# Density of Hf2Ti2CN3 (R-3m) versus strain along [0001] under uniaxial stress: search for a target value

Runs with SevenNet-l3i5 in SevenNet determine at which strain along [0001] under uniaxial stress the density of Hf2Ti2CN3 (R-3m) comes to 9.56 g/cm³, within 0.01 g/cm³. Runs can be made at 0, +1.5, +3 and +4.5 % and at no other settings.

Starting at +1.5 %, the result is 9.59 g/cm³. The current value is too high, and stretching a crystal usually lowers its density. The search therefore moves to +4.5 %, which yields 9.46 g/cm³. The results at +1.5 % and +4.5 % bracket the target. A run at +3 %, between them, gives 9.52 g/cm³. With the target of 9.56 g/cm³ falling between the results for the neighbouring settings +1.5 % and +3 %, and neither within tolerance, the search ends without a match. The best available setting is +1.5 %, giving 9.59 g/cm³. The target would be reached at about +2.1 % on a straight line between the two.